The target is a mean nearest-neighbour distance of 1.795 Å ± 0.001 Å for ZrHf2Si3N8 (P1). The required biaxial strain in the (010) plane is found from MACE-MPA-0+D3(BJ) runs in MACE 0.3.16. Calculations are available only at -2, -1, 0, +1 and +2 %.

We begin at 0 % and obtain 1.797 Å.
The current value is too high, and stretching a crystal usually moves its atoms apart. The search therefore moves to -1 %, with 1.794 Å.
This is within tolerance, and the search ends.